We calculate the formation energy of 16 crystals that contain tantalum with PBEsol in the unnamed code, one candidate at a time, until one comes within 0.100 eV/atom of -0.985 eV/atom.

For every candidate the mean atomic mass is known in advance, as shown here.

```json
[
  {"candidate": "ZrTaCN", "structure": "R3m", "mean atomic mass (u)": 74.5},
  {"candidate": "TaVSe5", "structure": "P2/m", "mean atomic mass (u)": 89.5},
  {"candidate": "TiTa2NbO8", "structure": "Imm2", "mean atomic mass (u)": 52.6},
  {"candidate": "Hf2TaNbSi4", "structure": "Pmmm", "mean atomic mass (u)": 92.9},
  {"candidate": "Ta2VC3", "structure": "Immm", "mean atomic mass (u)": 74.8},
  {"candidate": "TaPt2Mo5", "structure": "P-4m2", "mean atomic mass (u)": 131.4},
  {"candidate": "YTaO4", "structure": "P4/nbm", "mean atomic mass (u)": 55.6},
  {"candidate": "TaNbW2", "structure": "P2/m", "mean atomic mass (u)": 160.4},
  {"candidate": "TaVN", "structure": "P4/nmm", "mean atomic mass (u)": 82.0},
  {"candidate": "Ta2Ni3", "structure": "P4/nmm", "mean atomic mass (u)": 107.6},
  {"candidate": "Ta5V", "structure": "Cmmm", "mean atomic mass (u)": 159.3},
  {"candidate": "Ta8Ni3Pt", "structure": "I4_122", "mean atomic mass (u)": 151.6},
  {"candidate": "TaW2MoC4", "structure": "Pmm2", "mean atomic mass (u)": 86.6},
  {"candidate": "Ti2TaAl3Co6", "structure": "Pmm2", "mean atomic mass (u)": 59.3},
  {"candidate": "ScTaPb2O6", "structure": "Amm2", "mean atomic mass (u)": 73.6},
  {"candidate": "Ca2TaN3", "structure": "C2/m", "mean atomic mass (u)": 50.5}
]
```

The search draws on a trend seen in earlier results for crystals that contain tantalum: a higher mean atomic mass mostly comes with a higher formation energy.

1. For Ta5V, the first candidate, we get 0.037 eV/atom.
2. We need to come down, so we try TaPt2Mo5, whose mean atomic mass of 131.4 u is lower. The calculation gives -0.190 eV/atom.
3. That is too high, so we move to a crystal with a lower mean atomic mass: Hf2TaNbSi4, at 92.9 u. It gives -0.428 eV/atom.
4. Too high, so we pick a candidate with a lower mean atomic mass. ScTaPb2O6 has 73.6 u and gives -2.409 eV/atom.
5. A linear estimate from the last two results points to a mean atomic mass of roughly 87.5 u. We take TaW2MoC4, at 86.6 u the nearest one left, and obtain -0.248 eV/atom.
6. Drawing a straight line through the two latest results, we expect the target near a mean atomic mass of 82.2 u. The closest remaining candidate is TaVN (82.0 u), which gives -0.989 eV/atom.

This is the crystal we were looking for, and the search ends here.